## Finding the pressure that gives ZnSn4Se5 (I4/mmm) a chosen mean nearest-neighbour distance

We want the mean nearest-neighbour distance of ZnSn4Se5 (I4/mmm) to come to 2.6727 Å, within 0.0020 Å, and ask which pressure achieves this. The answer comes from r2SCAN calculations in VASP. The choice is restricted to 0, 1, 2 and 3 GPa, since these are the only settings at which a run can be made.

The search opens with a run at 0 GPa, which gives 2.6591 Å. An extreme setting was used first, and it produced a value below what we want. The search can only go one way from there. The next run, with 2 GPa, gives 2.6837 Å.

A straight line through the last two runs reaches the target at about 1.1 GPa. The nearest setting available is 1 GPa, which gives 2.6738 Å. The search is finished, since this value is close enough to 2.6727 Å. It took three runs.

The following table summarizes each run described so far, keeping the order in which they were made.

```
pressure (GPa),mean nearest-neighbour distance (Å)
0,2.6591
2,2.6837
1,2.6738
```